Among 10 crystals of space group R3m that contain phosphorus, which has an isotopically pure lattice thermal conductivity at 300 K of 28.54 W/(m K), within 1.00 W/(m K)? To find out, we calculated the isotopically pure lattice thermal conductivity at 300 K of one candidate at a time with PET-OMAD-S in UPET 0.3.1.

Before the search, the mean atomic mass of each candidate was already available. It is listed below.

```
candidate    mean atomic mass (u)
Ga3In2P5                       59
AlInAsP                        62
AlGa3InP5                      51
AlGa2In2P5                     55
AlTlAsP                        84
Ga2In5P7                       66
AlGaAsP                        51
Al3In2As2P3                    55
GaAlP2                         40
Ga3In2As2P3                    68
```

Earlier results for crystals of space group R3m that contain phosphorus show that those with a higher mean atomic mass mostly have a lower isotopically pure lattice thermal conductivity at 300 K. We use this to guide the choice of candidates.

The first candidate is Ga2In5P7, whose isotopically pure lattice thermal conductivity at 300 K comes out as 27.05 W/(m K).

This is too low, so the next candidate should have a lower mean atomic mass. We chose AlInAsP, with a mean atomic mass of 62 u, which gives 29.10 W/(m K).

This crystal therefore meets the requirement, and no further candidates need to be calculated.